**Choice of biaxial strain in the (100) plane for a target minimum direct gap in SiO2 (I-42d)**

This entry determines, by DD-r2SCANH calculations in VASP 6.6.1, the biaxial strain in the (100) plane at which SiO2 (I-42d) attains a minimum direct gap of 10.360 eV within 0.020 eV. The structures used here had been relaxed beforehand with HSE06, not with the method of the calculations themselves. For this question I am restricted to runs at -2.4, -1.2, 0, +1.2 and +2.4 %.

The run at -2.4 % comes first and gives 10.717 eV. I began at an extreme setting, and the value came out too high. That leaves the settings on a single side, and of these I take -1.2 % next. The result is 10.642 eV. The linear estimate through the last two points is +3.3 %. Taking the nearest available setting, +2.4 %, I obtain 10.361 eV. This result lies close enough to 10.360 eV, and the search ends after three runs.

The following table collects the runs I have described, kept in the order I ran them.

```
strain (%)  minimum direct gap (eV)
-2.4                         10.717
-1.2                         10.642
2.4                          10.361
```